Calculations with r2SCANh in the unnamed plane-wave code, performed for one candidate at a time, were used to find which of 15 point defects in crystals that contain oxygen has a maximum gap near the Fermi level of 0.30 eV, within 0.05 eV.

As a starting point, the following table gives the distance to the site's neighbours of each candidate from earlier calculations.

<table>
<tr><th>candidate</th><th>crystal structure</th><th>defect</th><th>mean distance to neighbours (Å)</th></tr>
<tr><td>Bi2SeO2</td><td>I4/mmm</td><td>25% Ga</td><td>1.8949</td></tr>
<tr><td>ZnAg2SiO4</td><td>Pc</td><td>Cd-doped, cell of 32 atoms</td><td>2.1512</td></tr>
<tr><td>Mg2VO3</td><td>Immm</td><td>N-doped, cell of 36 atoms</td><td>2.0826</td></tr>
<tr><td>Sc2Ge2O7</td><td>C2/m</td><td>P-doped, cell of 33 atoms</td><td>2.1392</td></tr>
<tr><td>CrIn2TeO8</td><td>Cmmm</td><td>N-doped, cell of 24 atoms</td><td>1.6501</td></tr>
<tr><td>GeNi2O4</td><td>spinel</td><td>H-doped, cell of 28 atoms</td><td>1.5594</td></tr>
<tr><td>SrTiO3</td><td>I4/mcm</td><td>Ba-doped, cell of 40 atoms</td><td>2.3288</td></tr>
<tr><td>LiLa2FeO6</td><td>R-3</td><td>Ru-doped, cell of 40 atoms</td><td>1.9271</td></tr>
<tr><td>SiO2</td><td>I-42d</td><td>12.5% Fe</td><td>1.7562</td></tr>
<tr><td>BaTiO3</td><td>P4mm</td><td>Ge-doped, cell of 30 atoms</td><td>2.4091</td></tr>
<tr><td>ScTaO4</td><td>P2/c</td><td>12.5% Ir</td><td>1.9660</td></tr>
<tr><td>TaNO</td><td>C2/m</td><td>Pb-doped, cell of 48 atoms</td><td>2.2599</td></tr>
<tr><td>PbO2</td><td>Pbcn</td><td>S-doped, cell of 24 atoms</td><td>2.4884</td></tr>
<tr><td>HfO2</td><td>P4_2/nmc</td><td>Fe-doped, cell of 48 atoms</td><td>1.8016</td></tr>
<tr><td>Sr3SiO</td><td>Pnma</td><td>S-doped, cell of 40 atoms</td><td>2.7998</td></tr>
</table>

Guided by earlier results for point defects in crystals that contain oxygen, candidates were chosen on the basis that a larger distance to the site's neighbours mostly goes with a smaller maximum gap near the Fermi level among them.

Starting with P-doped Sc2Ge2O7, we obtain a maximum gap near the Fermi level of 2.02 eV. Being too high, the value calls for a larger distance to the site's neighbours. For S-doped PbO2, with 2.4884 Å, the result is 0.31 eV. Accordingly, this is the crystal being sought, found after two runs.